The aim is to find, among 10 crystals of space group I4/mmm, one with a maximum zone-centre phonon frequency without LO shift of 621 cm⁻¹, within a tolerance of 20 cm⁻¹. The calculations use PET-OMat-S in UPET 0.3.1 and are done one candidate at a time.

The table below lists the bulk modulus of each candidate, taken from earlier calculations.

```
candidate  bulk modulus (GPa)
LaYB8C4                218.29
Sr2MnS4                 53.73
YGa2Pt2                115.90
YScSi                   69.54
HfTi2CN2               252.52
TiCr2Ga5                68.82
HfBe12                 121.21
TiAl3                  100.34
Co2RuSi6               158.37
Ni2Cu2Ir               192.85
```

In earlier results for crystals of space group I4/mmm, the maximum zone-centre phonon frequency without LO shift was mostly higher when the bulk modulus was higher. The next candidate is chosen with this in mind.

1. First we calculate Sr2MnS4, which gives 291 cm⁻¹.
2. Since the value falls short of the target, YGa2Pt2 was taken next because of its higher bulk modulus of 115.90 GPa. The result is 267 cm⁻¹.
3. The rule of thumb fails for YGa2Pt2, whose result lies further from the target. So the bulk modulus is not the only thing that counts. We continue the search. Since the value falls short of the target, Ni2Cu2Ir was taken next because of its higher bulk modulus of 192.85 GPa. The result is 269 cm⁻¹.
4. The value lies below the target. The next candidate, HfTi2CN2, has a higher bulk modulus of 252.52 GPa and yields 633 cm⁻¹.

The search therefore ends with this crystal.